The task is to find the biaxial strain in the (0001) plane giving Si3GeSn4 (R3m) an in-plane stress of 0.9 GPa, to within 0.1 GPa. Runs are done with PBEsol in the unnamed plane-wave code. At present, runs can be done only at -1, -0.5, +0.5 and +1 %.

We start at −0.5 % and obtain −0.5 GPa. The value so far is too low. Since more stretching needs more tensile stress, the next run used +1 %, which gave 0.9 GPa. The target, 0.9 GPa, is met within tolerance. Search complete.